The aim is to find the strain along [100] under uniaxial stress that brings the Fermi velocity of VNi2 (Immm) to 3.70 ×10⁵ m/s, within 0.02 ×10⁵ m/s. Each run is a PBEsol calculation in the unnamed code. For reference, the available settings are -2, -1, 0, +1 and +2 %, and no others.

At +1 %, the first calculation yields 3.39 ×10⁵ m/s. The value is below the target, and a single run cannot tell the direction, so we try −1 % next. The result is 3.61 ×10⁵ m/s. A straight line through the last two runs reaches the target at about −1.8 %. The nearest available setting is −2 %, which gives 3.71 ×10⁵ m/s. The value is now close enough to 3.70 ×10⁵ m/s, and the search ends after three runs.